Calculations with PBEsol in VASP were used to find the shear strain between [001] and [110] at which the mean nearest-neighbour distance of Mn3Ge (Cu3Au type) came to 2.528 Å, to within 0.002 Å. Runs were available for 0, +1.5, +3 and +4.5 %, and only for these.

Starting at 0 %, the calculation returned 2.541 Å. Next came +1.5 %, which gave 2.527 Å. It was chosen because the first run, made at an extreme setting, had given a value that was too high, leaving settings on one side only. This lay close enough to 2.528 Å, and the search was ended after two runs.